The task is to find, among 8 sheets that contain selenium, one with an ionisation energy of 5.6 eV, give or take 0.1 eV. Candidates are calculated one by one with LDA in GPAW 26.7.0. Before any of these values were calculated, the structures were relaxed using r2SCAN+rVV10.

Earlier calculations already give the band gap of each candidate, as the table below shows.

| candidate | form | band gap (eV) |
|---|---|---|
| GeSnSeS | 2 layers | 0.87 |
| Sb4Te3Se3 | single layer | 0.30 |
| Sn2TeSe | 2 layers | 0.82 |
| Ge2TeSe | 2 layers | 0.89 |
| PtSnSe4 | 2 layers | 0.82 |
| Ge2Bi2Se5 | single layer | 0.60 |
| Ge2Sb2Se5 | 2 layers | 0.26 |
| SnSe | 2 layers | 0.84 |

Looking at earlier results for sheets that contain selenium, a larger band gap generally comes with a lower ionisation energy. This trend, limited to sheets that contain selenium, shapes the search.

We start with GeSnSeS, which gives 5.1 eV. The last result is too low. Going to a smaller band gap means Ge2Bi2Se5, with 0.60 eV, and its result is 5.7 eV. With that result, the search has found its crystal, after two runs.